## Search over biaxial strain in the (001) plane for a chosen mean nearest-neighbour distance of ScGaInN3 (Imm2)

At which biaxial strain in the (001) plane does the mean nearest-neighbour distance of ScGaInN3 (Imm2) come to 2.058 Å, within 0.001 Å? Calculations with optB88-vdW in SIESTA 5.4.2 answer this. Results are available for -2.4, -1.2, 0, +1.2 and +2.4 %, and nowhere in between.

The first run, at 0 %, gives 2.073 Å. So far the result is too high, and stretching a crystal usually moves its atoms apart. This points to -1.2 % as the next setting. It gives 2.066 Å. A straight line through the last two runs reaches the target at about -2.6 %. The nearest available setting is -2.4 %, which gives 2.058 Å. With the target of 2.058 Å met within the tolerance, the search ends.